Here's the question: at which biaxial strain in the (110) plane does the longitudinal speed of sound of Si3Ge (P-4m2) reach 7.034 km/s, to within 0.020 km/s? We answer it with PBEsol calculations in Quantum ESPRESSO 7.5. The runs available to us cover 0, +1.2, +2.4 and +3.6 %, and nothing in between.

First we try 0 %, which gives 7.268 km/s. Look at where we started: an end of the range, and the value was already too high. Only one direction is left, so we go to +1.2 %, which gives 7.179 km/s. From a linear estimate based on the last two runs, the target should be near +3.2 %, so the next run is at +3.6 %, the nearest available, giving 6.912 km/s. Put a straight line through the last two results and it crosses the target around +2.5 %. The closest setting on offer is +2.4 %, which gives 7.023 km/s. Close enough to 7.034 km/s, and the search ends after four runs.